This section searches 11 crystals of space group Imm2 that contain platinum for one with a density of 7.45 g/cm³ within 0.10 g/cm³. Each candidate's density is calculated in turn with PBE, using VASP.

Each candidate's mean atomic mass is known beforehand and is given in the table below.

\begin{tabular}{lr}
\hline
candidate & mean atomic mass (u) \\
\hline
La2AlPtGe2 & 108 \\
La2AlPtPb2 & 152 \\
PtSi2SnC2 & 66 \\
Al2CoPt2 & 101 \\
TiAl8Co4NiPt2 & 59 \\
La2AlPtSn2 & 123 \\
La2AlPtSi2 & 93 \\
CoNiPtSi6 & 53 \\
SrTiGa2Pt2 & 111 \\
PtWSe2S2 & 100 \\
CoPtRuSi6 & 58 \\
\hline
\end{tabular}

The choice is guided by earlier results for crystals of space group Imm2 that contain platinum, in which a higher mean atomic mass usually accompanies a higher density. SrTiGa2Pt2 is taken first, and its density is 9.17 g/cm³. This is too high, so a crystal with a lower mean atomic mass comes next: PtSi2SnC2, whose mean atomic mass is 66 u. It gives 7.59 g/cm³. Linear estimate from the last two results: mean atomic mass about 62 u. Closest remaining candidate: TiAl8Co4NiPt2, at 59 u. Result: 7.49 g/cm³. This meets the target of 7.45 g/cm³ to within tolerance, and the search among the crystals ends.